Goal: a formation energy of -0.312 eV/atom, within 0.060 eV/atom. Candidates: 15 crystals of space group P4mm. Method: LDA in CP2K, one candidate per run.

Here is the volume per atom for each candidate, taken from earlier calculations.

| candidate | volume per atom (Å³) |
|---|---|
| SnPbO3 | 13.3 |
| AlCuO2 | 10.1 |
| ZrTiPb2O6 | 13.0 |
| RbTi2PC | 21.9 |
| InCuO2 | 11.5 |
| Fe2TeSe | 18.6 |
| GaCuO2 | 11.6 |
| Zn2HgAsP | 20.1 |
| Cd4TeSeS2 | 22.2 |
| Mn2TeSe | 19.1 |
| ZnCuO2 | 11.1 |
| Zn4Te3Se | 24.9 |
| Zn3CdS4 | 20.0 |
| ZnCu3O4 | 11.1 |
| Na2Mn2CS | 17.2 |

Among crystals of space group P4mm, earlier results link volume per atom and formation energy: those with a larger volume per atom mostly have a higher formation energy. This helps us pick. We start with RbTi2PC. The result is -0.428 eV/atom. Since the result is too low, we choose a crystal with a larger volume per atom. This is Cd4TeSeS2, at 22.2 Å³. Its result is -0.431 eV/atom. Cd4TeSeS2 breaks the rule of thumb. Its result moved away from the target. Clearly volume per atom is not the only factor. We go on. Since the result is too low, we choose a crystal with a larger volume per atom. This is Zn4Te3Se, at 24.9 Å³. Its result is -0.330 eV/atom. So the search ends with this crystal, close enough to -0.312 eV/atom.